Question for this entry: at which pressure does the lattice parameter c of TiTa2NbN4 (P2/m) come to 5.326 Å (within 0.001 Å)? I answer it with PBEsol runs in VASP 6.6.1. I can only run the calculations at 0, 1.5, 3 and 6 GPa.

Starting at 0 GPa, I get 5.331 Å. So far the result is too high. I know that pressure usually shortens the lattice parameters, so the next setting to try was 1.5 GPa. It gave 5.326 Å. That matches 5.326 Å within tolerance. Done.